**Which share of Te replaced by Se gives the wanted lattice parameter a for PbTe (rock salt)**

The task is to find the share of Te replaced by Se at which the lattice parameter a of PbTe (rock salt) reaches 6.176 Å, within 0.020 Å. Calculations with r2SCAN in VASP 6.6.1 answer it. The search is limited to 0, 25, 50, 75 and 100 %. Runs cannot be made at any other setting.

First run: at 25 %, the value is 6.457 Å. Too high so far. To find the direction, the next run is at 0 %. The result is 6.535 Å.

The last step went the wrong way. The next run is at 50 %, on the other side. It gives 6.372 Å. The target is still ahead in the same direction. The next setting is 100 %. It yields 6.182 Å. This is within the tolerance. The search ends.

The runs above are summarized in the table below. They are listed in the sequence in which they were run.

| share replaced (%) | a (Å) |
|---|---|
| 25 | 6.457 |
| 0 | 6.535 |
| 50 | 6.372 |
| 100 | 6.182 |